Out of 9 films that contain indium, one is sought whose band gap equals 0.961 eV within 0.070 eV. The band gap is computed candidate by candidate with PBEsol in GPAW 26.7.0.

For each candidate, earlier calculations provide the mean nearest-neighbour distance. They are summarised below.

```
candidate        crystal structure                     film  mean nearest-neighbour distance (Å)
InAuSb2(11-20)                P3m1                    8.6 Å                                 2.69
GaInSbAs(11-20)                R3m                   10.8 Å                                 2.54
InAgSe2(11-20)                P3m1                    4.3 Å                                 2.52
Sc2InN3(110)                I4/mmm                    4.5 Å                                 2.16
In6AsP5(010)                    Cm                   12.5 Å                                 2.53
InAu3Sn2(110)                    –  15 Å, In at the surface                                 2.97
In2SbP(11-20)                    –   9 Å, Sb at the surface                                 2.60
Al2In(11-20)             CdI2 type                    6.0 Å                                 2.85
InBiS3(010)                 P2_1/m                    7.7 Å                                 2.50
```

In films that contain indium, the band gap and the mean nearest-neighbour distance have mostly varied in opposite directions in earlier results. The search relies on this tendency when choosing candidates.

For the first candidate, InAu3Sn2(110), the band gap is 0.000 eV.

The value falls short of the target, so the search moves to a smaller mean nearest-neighbour distance. The next candidate, InAuSb2(11-20), has 2.69 Å. It yields 0.000 eV.

The result is below the target. Moving to a smaller mean nearest-neighbour distance leads to InBiS3(010), whose mean nearest-neighbour distance is 2.50 Å. The calculation gives 1.744 eV.

Fitting a straight line through the last two results points to a mean nearest-neighbour distance of about 2.59 Å. In2SbP(11-20) is the closest candidate left, at 2.60 Å, and gives 0.932 eV.

It meets the target of 0.961 eV within the tolerance. The search ends after four runs.